Search among crystals of space group I4mm that contain oxygen for a target bulk modulus

Among 12 crystals of space group I4mm that contain oxygen, a crystal with a bulk modulus of 98.15 GPa, to within 4.00 GPa, was sought. Candidates were calculated one after another with MACE-MPA-0, using MACE. Previously calculated values of the volume per atom for the candidates were as follows.

```
candidate  volume per atom (Å³)
LaCeTeO2                 21.722
CaGdCuO4                 12.190
KNa2AgO2                 19.207
LaSmCuO4                 13.989
ZrNbPb2O6                14.784
BaSrOsO4                 14.787
Rb6PbO5                  22.462
BaSrRhO4                 15.122
SrGdCuO4                 12.794
Sr3VMoO7                 13.730
YBiTeO2                  20.222
La3YCl4O4                19.127
```

The choice of candidates was guided by earlier results for crystals of space group I4mm that contain oxygen, in which the bulk modulus was mostly lower where the volume per atom was larger. Starting with La3YCl4O4, the calculation gave 60.88 GPa. The value lay below the target, so the search moved to a smaller volume per atom. For BaSrRhO4, with 15.122 Å³, the calculation gave 99.36 GPa. The crystal was therefore the one sought, and the search concluded.